At which pressure does the mean nearest-neighbour distance of CaCuSO (Pmmm) reach 2.252 Å, within 0.001 Å? This question is answered by calculations with PBE in VASP 6.6.1. The setup permits calculations at 0, 1.5, 3 and 4.5 GPa, and no other values can be chosen.

The first run, at 0 GPa, gives 2.261 Å. Because the current value is too high and pressure usually brings the atoms closer together, the setting is moved accordingly. The run at 3 GPa gives 2.245 Å.

From the last two runs, a linear estimate gives about 1.7 GPa. The next run is made at 1.5 GPa, the setting closest to it, with the result 2.252 Å. This agrees with the target of 2.252 Å within the tolerance, which concludes the search after three runs.